The aim was to find the biaxial strain in the (001) plane at which the volume per atom of TaNbAsP (Imm2) reached 16.476 Å³ within 0.040 Å³. This was determined from PET-MAD-S 1.6 calculations in UPET. The grid of settings comprised -2, -1, 0, +1 and +2 % only.

Starting at 0 %, we obtained 16.650 Å³.

Because stretching a crystal usually gives it more volume, and the result up to that point was too high, -2 % was chosen next. It gave 16.294 Å³.

A straight line through the last two runs reached the target at about -1.0 %. The nearest available setting was -1 %, which gave 16.469 Å³.

This agreed with the target of 16.476 Å³ within the tolerance, and no more runs were needed after three runs.

The table below lists the complete set of runs, ordered as they were carried out.

```
strain (%),volume per atom (Å³)
0,16.650
-2,16.294
-1,16.469
```